Here is how I found the strain along [010] under uniaxial stress at which NiRuSiGe (P2_1) has a transverse strain of 0.17 %, to within 0.04 %. All runs were done with PET-OMat-S in UPET. Runs are possible only at -1, -0.5, +0.5 and +1 %, so that is the set of settings to choose from.

My starting point was +0.5 %, and the result there was -0.20 %. The value so far was too low, and since a crystal that is stretched in one direction usually shrinks across it, the next setting had to lie on the side that corrects this. I chose -1 %, which gave 0.40 %. Drawing a straight line through the last two results puts the target at roughly -0.43 %. The closest setting I could use was -0.5 %, and there the result was 0.19 %. Since this lies within the tolerance, the search was complete after three runs.